Share of W replaced by Mo and the formation energy of W2SeS3 (single layer)

The aim is to find the share of W replaced by Mo for which W2SeS3 (single layer) has a formation energy of -0.8270 eV/atom, to within 0.0030 eV/atom. Calculations with SevenNet-0, carried out in SevenNet, serve this purpose. Results can be obtained at 0, 25, 50, 75 and 100 %, and at no other settings.

The starting point is 75 %, which gives -0.8700 eV/atom. The value falls short of the target, but one run gives no indication of the direction to take. A second run at 25 % gives -0.8440 eV/atom. The last run approached the target but did not reach it. Continuing in the same direction, a calculation at 0 % returns -0.8270 eV/atom. This value lies within the tolerance, and the search concludes.